Among 15 crystals that contain antimony, one with a mean nearest-neighbour distance of 2.214 Å is wanted, to within 0.040 Å. The mean nearest-neighbour distance is obtained for each candidate in turn with PBEsol, using the unnamed code.

Each candidate is listed below together with its mean atomic mass, which is already known.

| candidate | mean atomic mass (u) |
|---|---|
| Ga4In4BiSb3As4 (R3m) | 101 |
| In2SbAs (Pmn2_1) | 107 |
| In2AuSb3 (Cm) | 132 |
| Au3Sb (P-6m2) | 178 |
| BaSrVSbO6 (Pm) | 49 |
| AlB2Sb2As (P3m1) | 61 |
| Ga3SbAsP (Imm2) | 73 |
| TaSbO5 (P1) | 55 |
| Al2In3Sb5 (Imm2) | 101 |
| Sb4TeSO4 (Cmmm) | 71 |
| BiSbAsPO8 (Pm) | 47 |
| Ge3Sb4 (P31c) | 101 |
| Ba2YSbO6 (Fm-3m) | 58 |
| MnNiSb (half-Heusler) | 78 |
| NaScBi2Sb2 (Pm) | 122 |

For crystals that contain antimony, previous results indicate that the mean atomic mass and the mean nearest-neighbour distance tend to rise together, a higher mean atomic mass mostly accompanying a larger mean nearest-neighbour distance. The next candidate is chosen with this in mind.

First, TaSbO5 is calculated, giving a mean nearest-neighbour distance of 1.927 Å. Too low, so the search moves to a higher mean atomic mass. MnNiSb, at 78 u, yields 2.519 Å. The value is too high. A crystal with a lower mean atomic mass is taken next, Ba2YSbO6 (58 u), and gives 2.210 Å. This crystal matches the target within the tolerance and is the one sought.